Among 9 crystals that contain sodium, a crystal with a band gap of 3.92 eV within 0.10 eV is sought. The candidates are calculated one after another with rSCAN in Quantum ESPRESSO 7.5. The crystal structures had previously been relaxed with r2SCAN.

The table below lists the known mean atomic mass of each candidate.

```
candidate,structure,mean atomic mass (u)
NaAgCl2,P3m1,50.4
NaLaHfTiO6,F-43m,48.4
NaTaO3,R-3,50.4
Na2TaNbS6,R3,51.2
Na3ScCl4F2,I4/mmm,29.4
Ba3NaN,P6_3/mmc,89.8
Na2TaNbO6,Pmm2,41.6
NaAgCl2,R-3m,50.4
NaLi3H4,Pmmm,6.0
```

Earlier results indicate that, within crystals that contain sodium, the band gap mostly falls as the mean atomic mass rises: those with a higher mean atomic mass have a smaller band gap. The search was directed on this basis.

A value of 1.17 eV is found for the first candidate, Na2TaNbS6.

The value is too low, and NaLi3H4, having a lower mean atomic mass of 6.0 u, is therefore examined. It gives 3.92 eV.

This crystal is therefore the one that was sought, and the search was concluded after two runs.